For ZrHf4N5 (R-3m) I look for the biaxial strain in the (0001) plane that brings the density to 12.54 g/cm³, give or take 0.01 g/cm³, using PET-MAD-S 1.6 in UPET. My calculations are restricted to -1.5, -1, -0.5 and 0 %, so the answer has to come from those runs.

The first setting I try is 0 %. Result: 12.38 g/cm³.

The value so far is too low. Since stretching a crystal usually lowers its density, I moved to −1 %, which gives 12.51 g/cm³.

Still short of the target in the same direction, so next is −1.5 %. Result: 12.58 g/cm³.

Between −1.5 % and −1 % there is no further setting to try. Their results bracket 12.54 g/cm³, but neither falls within the tolerance. I note −1 % as the closest, with 12.51 g/cm³, and a linear estimate of about −1.21 % for where 12.54 g/cm³ would be reached.